## Finding a target maximum zone-centre phonon frequency without LO shift among crystals of space group P-6m2

One candidate at a time, the maximum zone-centre phonon frequency without LO shift of 13 crystals of space group P-6m2 is calculated with SevenNet-l3i5 in SevenNet 0.13.0 until one comes to 958.44 cm⁻¹, within 10.00 cm⁻¹. Previously calculated mean nearest-neighbour distance for each candidate:

| candidate | mean nearest-neighbour distance (Å) |
|---|---|
| MgZrInC | 2.51 |
| Sc2TlAs2P | 2.55 |
| CrNi3 | 2.49 |
| Sc2AlSb3 | 2.95 |
| Sc2InAs2P | 2.58 |
| ZrReB4 | 2.00 |
| ZrCo6Si3Ge3 | 2.40 |
| CaY6Ag | 3.52 |
| Sc2AlBi3 | 3.02 |
| Cu5Sn3 | 2.60 |
| TaPbSe2 | 2.72 |
| Sc2GaAs2P | 2.50 |
| Fe2AsBr | 2.49 |

In earlier results for crystals of space group P-6m2, the maximum zone-centre phonon frequency without LO shift is mostly lower when the mean nearest-neighbour distance is larger. This is used to choose the next candidate.

First calculated: Sc2InAs2P, at 369.72 cm⁻¹. Too low. The next choice is ZrReB4, whose mean nearest-neighbour distance is smaller at 2.00 Å. It yields 963.52 cm⁻¹. It matches the target of 958.44 cm⁻¹. Search complete after two runs.